The question to be answered is which of 11 crystals that contain gold has an elastic constant C12 of 76.9 GPa, within 4.0 GPa. The elastic constant C12 is calculated for one candidate at a time with PBE in the unnamed code. Earlier calculations provide the volume per atom for every candidate, as given in the following table.

```json
[
  {"candidate": "TiZn2Ni2Au", "structure": "P4mm", "volume per atom (Å³)": 13.9},
  {"candidate": "AgAu7", "structure": "Fm-3m", "volume per atom (Å³)": 17.9},
  {"candidate": "AuRhSn2", "structure": "P-3m1", "volume per atom (Å³)": 21.3},
  {"candidate": "Y3ScAu4", "structure": "Im-3m", "volume per atom (Å³)": 22.6},
  {"candidate": "Zn2CuAu", "structure": "Heusler", "volume per atom (Å³)": 14.7},
  {"candidate": "ScGaAu2O4", "structure": "P-3m1", "volume per atom (Å³)": 13.3},
  {"candidate": "VAu3Se3S", "structure": "R3m", "volume per atom (Å³)": 27.3},
  {"candidate": "CsAu3PCl", "structure": "P3m1", "volume per atom (Å³)": 32.8},
  {"candidate": "Zn2AgAu", "structure": "Heusler", "volume per atom (Å³)": 16.1},
  {"candidate": "ScAuSn", "structure": "half-Heusler", "volume per atom (Å³)": 23.0},
  {"candidate": "InAuSb2", "structure": "R3m", "volume per atom (Å³)": 33.1}
]
```

Among crystals that contain gold, a larger volume per atom has mostly been found to go with a lower elastic constant C12. The choice of candidates is guided accordingly.

The first candidate is Zn2CuAu, and its elastic constant C12 is found to be 117.4 GPa. As the result is too high, AuRhSn2 is taken next, its volume per atom of 21.3 Å³ being larger. The calculation gives 93.4 GPa. If the last two results are joined by a straight line, the target corresponds to a volume per atom of roughly 25.8 Å³. Among those not yet calculated, VAu3Se3S (27.3 Å³) is nearest, and the result is 20.8 GPa. A straight line through the last two results puts the target at a volume per atom of about 22.7 Å³. Of the remaining candidates, Y3ScAu4 comes nearest (22.6 Å³), and it gives 75.7 GPa. The crystal sought has thus been found, after four runs.